For CsLaS2 (R-3m), which biaxial strain in the (11-20) plane brings the density to 4.190 g/cm³, within 0.007 g/cm³? We calculate it with r2SCAN, using GPAW. The available runs are at -0.8, 0, +0.8 and +1.6 % only.

We start at 0 % and get 4.240 g/cm³. The current value is too high, and stretching a crystal usually lowers its density. So the next run uses +0.8 %. The result is 4.194 g/cm³. That is inside the tolerance. No further runs are needed.